Which of 13 crystals that contain caesium has a longitudinal speed of sound of 3.75 km/s, within 0.06 km/s? This is found by calculations with LDA in VASP 6.6.1, one candidate at a time. For each candidate, the mean atomic mass is known in advance. The values are as follows.

| candidate | mean atomic mass (u) |
|---|---|
| Cs2NaAlF6 (Fm-3m) | 43.0 |
| Cs2SnPbI6 (Pmc2_1) | 135.3 |
| CsK2Cl3 (C2/m) | 52.9 |
| CsKMgSe2 (P-4m2) | 70.9 |
| Cs2Te (antifluorite) | 131.1 |
| CsBa2PCl2 (P-6m2) | 84.9 |
| Cs2NaBiF6 (Fm-3m) | 61.2 |
| Cs5KCl6 (C2/m) | 76.4 |
| CsK3Cl4 (Im-3m) | 49.0 |
| Cs2TeCl6 (Fm-3m) | 67.3 |
| Cs4WTeO6 (P3) | 78.3 |
| CsBa2PBr2 (P-6m2) | 99.7 |
| CsCl (CsCl type) | 84.2 |

For crystals that contain caesium, earlier results indicate that a higher mean atomic mass mostly goes with a lower longitudinal speed of sound. The candidates are chosen with this in mind.

The search begins with CsKMgSe2. It gives 3.35 km/s.

Too low a value is found. Next comes CsK2Cl3, whose mean atomic mass is lower, at 52.9 u. The result is 3.73 km/s.

With this crystal, the search is complete after two runs.